**Search over pressure for a given density of states near the Fermi level of WMoP2I2 (P-6m2)**

For WMoP2I2 (P-6m2), the pressure is sought at which the density of states near the Fermi level equals 0.491 states/eV per atom within 0.003 states/eV per atom. The search uses LDA as implemented in GPAW. Structural relaxation was carried out separately, with PBE+D3(BJ), before the present calculations were run. The available runs are restricted to 0, 2, 4, 6 and 8 GPa.

A first calculation at 0 GPa returns 0.554 states/eV per atom. Next is 2 GPa, which gives 0.520 states/eV per atom. It was chosen because the first run, at an extreme of the range, gave a value above the target, so only one side of the range was left to search. A straight line through the last two runs reaches the target at about 3.7 GPa. The nearest available setting is 4 GPa, which gives 0.498 states/eV per atom. The step helped but fell short, and so 8 GPa, beyond it, is tried next. It gives 0.467 states/eV per atom. The target therefore lies between the results at 4 GPa and 8 GPa, so the next run is at 6 GPa, between the two. It gives 0.481 states/eV per atom. Between the adjacent settings 4 GPa and 6 GPa the result crosses 0.491 states/eV per atom, but neither result is within tolerance, so no available setting qualifies. The closest is 4 GPa (0.498 states/eV per atom). Interpolating linearly between them gives an estimate of about 4.8 GPa.

The following table sets out all of the runs above, in the order in which they were performed.

\begin{tabular}{lr}
\hline
pressure (GPa) & DOS within 0.2 eV of the Fermi level (states/eV per atom) \\
\hline
0 & 0.554 \\
2 & 0.520 \\
4 & 0.498 \\
8 & 0.467 \\
6 & 0.481 \\
\hline
\end{tabular}